### Finding a match in maximum zone-centre phonon frequency without LO shift among crystals that contain cadmium

I wanted one of 12 crystals that contain cadmium with a maximum zone-centre phonon frequency without LO shift of 184.7 cm⁻¹, within 10.0 cm⁻¹. The candidates were calculated one by one with PBEsol+D3 in SIESTA. For each candidate, the bulk modulus is already available from earlier calculations:

| candidate | structure | bulk modulus (GPa) |
|---|---|---|
| CdCu2SiSe2S2 | Fmm2 | 83 |
| ZnCdTe2 | R3m | 52 |
| Cd5TeSe2S2 | I-4m2 | 64 |
| CdZnS2 | R3m | 77 |
| CdHgSeS | P3m1 | 72 |
| Cd2HgTe2Se | I-4m2 | 51 |
| CaCdF4 | Pmmn | 95 |
| ZnCdSe2 | P3m1 | 63 |
| Li2CdSnS4 | I-42m | 45 |
| MgCd3Se2S2 | P3m1 | 64 |
| ZnCdSe2 | R3m | 63 |
| ZnCd3SeS3 | R3m | 77 |

Among crystals that contain cadmium, the earlier data show bulk modulus and maximum zone-centre phonon frequency without LO shift mostly rising together: a higher bulk modulus usually means a higher maximum zone-centre phonon frequency without LO shift. The choice of candidates follows that. ZnCd3SeS3 comes first, at 321.7 cm⁻¹. That's too high, so next is a crystal with a lower bulk modulus: ZnCdTe2, at 52 GPa. It gives 188.5 cm⁻¹. This crystal fits 184.7 cm⁻¹, which means the search is over after two runs.